## A target bulk modulus among crystals of space group P-3m1

Which of 12 crystals of space group P-3m1 has a bulk modulus of 145 GPa, within 8 GPa? To find out, I calculated the bulk modulus with PET-OMat-S in UPET for one candidate after another. From earlier calculations I already have the mean nearest-neighbour distance of every candidate. They are listed here:

| candidate | mean nearest-neighbour distance (Å) |
|---|---|
| Mg4CdCoO6 | 2.154 |
| CrPtTe2 | 2.812 |
| Zr4NbCrN6 | 2.230 |
| NiCuTe2 | 2.678 |
| NbCrRu4N6 | 2.096 |
| ZnNiSn2 | 2.587 |
| Sc5VN6 | 2.212 |
| ZrHfTaN3 | 2.241 |
| LaIn2N3 | 2.437 |
| Sr2MgS3 | 2.860 |
| CaAl2C2 | 2.193 |
| Sm2TeS2 | 2.876 |

Among crystals of space group P-3m1, the earlier calculations mostly pair a larger mean nearest-neighbour distance with a lower bulk modulus. I applied this rule only to crystals of space group P-3m1 when choosing the next candidate. First I calculated Sc5VN6 and got 199 GPa. Too high. I picked LaIn2N3 next, with a larger mean nearest-neighbour distance of 2.437 Å, and obtained 140 GPa. That matches the target of 145 GPa within the tolerance, which makes this crystal the one sought. The search took two runs.